## Mean nearest-neighbour distance of Nb3AsP2 (Cm) as a function of biaxial strain in the (010) plane

The biaxial strain in the (010) plane at which the mean nearest-neighbour distance of Nb3AsP2 (Cm) equals 2.567 Å, to within 0.002 Å, is found by calculations in UPET 0.3.1 with PET-MAD-S 1.6. Only the following settings are available for calculation: -1, 0, +1 and +2 %.

The first run, at 0 %, gives 2.549 Å.

The last result is too low, and stretching a crystal usually moves its atoms apart. Accordingly, +1 % is tried next. It yields 2.560 Å.

The linear estimate from the last two runs is about +1.6 %. The next run is at the nearest setting, +2 %, and gives 2.572 Å.

Result: no setting is within the tolerance. The target 2.567 Å is bracketed by the neighbours +1 % and +2 %, but both miss it. Closest: +2 %, with 2.572 Å. Linear estimate for the target: about +1.6 %.

All runs are summarised below, in the order of execution.

\begin{tabular}{lr}
\hline
strain (\%) & mean nearest-neighbour distance (Å) \\
\hline
0 & 2.549 \\
1 & 2.560 \\
2 & 2.572 \\
\hline
\end{tabular}